At which number of layers does the ionisation energy of WS2 (P6_3/mmc) come to 5.119 eV, within 0.030 eV? This is determined below with PBE in PySCF. The crystal structures had previously been relaxed with PBE+D3(BJ). The settings considered here are restricted to 1, 2, 3 and 4 layers.

At 4 layers, a value of 4.956 eV is obtained. The first calculation used the setting at one end of the range and gave a value below the target. The search was accordingly restricted to the remaining side, where 3 layers yielded 5.002 eV. Since the target was approached but not reached, the setting is moved further, to 1 layer, resulting in 5.571 eV. With the target lying between the values at 1 layer and 3 layers, the next calculation is performed at 2 layers and results in 5.124 eV. The target is thus reached within the tolerance, and the search was completed after four runs.